This report covers a search among 11 films that contain tellurium for an ionisation energy of 6.13 eV within 0.05 eV. Each candidate is calculated separately with HSE06 in VASP. Structures used here come from an earlier relaxation with r2SCAN.

The candidates and their band gaps, as obtained in earlier calculations, are listed here.

<table>
<tr><th>candidate</th><th>crystal structure</th><th>film</th><th>band gap (eV)</th></tr>
<tr><td>LaBiTe2O(110)</td><td>P4/nmm</td><td>8.5 Å</td><td>0.907</td></tr>
<tr><td>CdHgTeS(11-20)</td><td>P3m1</td><td>4.4 Å</td><td>2.658</td></tr>
<tr><td>Sc2GeTe4(100)</td><td>I-4m2</td><td>8.7 Å</td><td>1.172</td></tr>
<tr><td>HgTe(10-10)</td><td>wurtzite</td><td>15.9 Å</td><td>0.738</td></tr>
<tr><td>SnPb4Te5(11-20)</td><td>R-3m</td><td>9.1 Å</td><td>1.249</td></tr>
<tr><td>Cd2TeS(11-20)</td><td>R3m</td><td>6.5 Å</td><td>2.357</td></tr>
<tr><td>ZnCd2Hg3Te3S3(010)</td><td>Cm</td><td>13.0 Å</td><td>1.319</td></tr>
<tr><td>ZnHg4Te5(11-20)</td><td>R3m</td><td>9.1 Å</td><td>1.451</td></tr>
<tr><td>CdHg2Te2Se(11-20)</td><td>P3m1</td><td>9.2 Å</td><td>1.539</td></tr>
<tr><td>Zn4HgTe5(11-20)</td><td>R3m</td><td>8.7 Å</td><td>2.163</td></tr>
<tr><td>MgTe(10-10)</td><td>NiAs type</td><td>7.2 Å</td><td>2.216</td></tr>
</table>

The choice of candidates follows a trend seen earlier for films that contain tellurium. Where the band gap is larger, the ionisation energy is mostly higher as well.

1. Run 1: ZnCd2Hg3Te3S3(010), 5.79 eV.
2. The result is too low. CdHg2Te2Se(11-20), with a larger band gap (1.539 eV), follows and gives 5.62 eV.
3. Contrary to the guiding rule, CdHg2Te2Se(11-20) is further from the target. Other factors besides band gap are involved, and the search goes on. Since the result is below target, MgTe(10-10) is chosen for its larger band gap of 2.216 eV. It gives 6.11 eV.

This crystal meets the target, and no further candidates need to be checked.